### Pressure needed to reach a target heat capacity at 300 K in CdF2 (fluorite)

Using PBEsol in VASP, we determine at which pressure the heat capacity at 300 K of CdF2 (fluorite) comes to 22.54 J/(K·mol of atoms), within 0.06 J/(K·mol of atoms). Keep in mind that runs exist only for 0, 2.5, 5 and 10 GPa, so the answer must be one of these settings.

At 0 GPa, the starting point, the result is 23.17 J/(K·mol of atoms). The search began at one boundary of the settings, where the value proved too high. Moving to the only side left, it tries 2.5 GPa and finds 22.81 J/(K·mol of atoms). Drawing a straight line through the last two points gives about 4.4 GPa for the target. The nearest setting we can use is 5 GPa. It gives 22.50 J/(K·mol of atoms). Since this lies within the tolerance, the search is finished.